You wanted to know at which share of Br replaced by Cl CsPbBr3 (cubic perovskite) has a band gap of 2.030 eV, to within 0.010 eV. I ran r2SCAN in GPAW at several settings to find out. Keep in mind that the calculations can only be done at 0, 33.3, 66.7 and 100 %.

The first run, at 0 %, gave 1.992 eV. After the first result came back too low at an end of the range, the search could only go one way. 66.7 % was next in line and returned 2.066 eV. Drawing a straight line through the last two results puts the target near 34 %, so I went to the closest setting, 33.3 %, and got 2.026 eV. With that, the target of 2.030 eV is met within the tolerance, and the search is done.